**Biaxial strain in the (001) plane as a handle on the density of Si2GeSn3N8 (Pm)**

I looked for the biaxial strain in the (001) plane that brings the density of Si2GeSn3N8 (Pm) to 4.970 g/cm³, within 0.008 g/cm³, using SevenNet-0 in SevenNet 0.13.0. The calculations can only be done at -0.75, 0, +0.75 and +1.5 %. Any answer has to come from that set.

First run: 0 %, giving 5.035 g/cm³. The value so far is too high. Since stretching a crystal usually lowers its density, the next setting to try is +1.5 %, which gave 4.956 g/cm³. Between 0 % and +1.5 % the value crosses the target, so +0.75 % is next. It comes out at 4.994 g/cm³. The target of 4.970 g/cm³ falls between the results for +0.75 % and +1.5 %, two neighbouring settings, yet neither one is close enough. +1.5 % comes nearest at 4.956 g/cm³. Interpolating linearly between them puts the target at roughly +1.22 %.